# Sheets that contain hydrogen screened for a target ionisation energy

The task is to find a crystal among 13 sheets that contain hydrogen whose ionisation energy is 4.86 eV. A deviation of 0.10 eV is allowed. We calculate one candidate after another with PBE+D3(BJ) in VASP. The table below lists the band gap of each candidate from earlier calculations.

```
candidate          form  band gap (eV)
CaH2O2         2 layers          3.716
LiPH2O2    single layer          5.381
HC         single layer          3.439
MgCdH4O4       2 layers          2.462
NaBH4O4        2 layers          4.657
CaCdH4O4   single layer          2.836
CaHBr          2 layers          4.177
CdH2O2         2 layers          1.987
Mg2H2O3        2 layers          2.774
MgH2O2         5 layers          3.372
MgZnH4O4       3 layers          2.536
SrH4O3         2 layers          4.091
CuH2SO5    single layer          0.604
```

For sheets that contain hydrogen, earlier results link two properties. A larger band gap mostly comes with a higher ionisation energy. We pick candidates with this in mind.

1. We begin with MgZnH4O4, which gives 3.77 eV.
2. Too low. We move to a larger band gap and choose CaH2O2 (3.716 eV). The result is 4.82 eV.

This is the crystal we were looking for. The search stops here.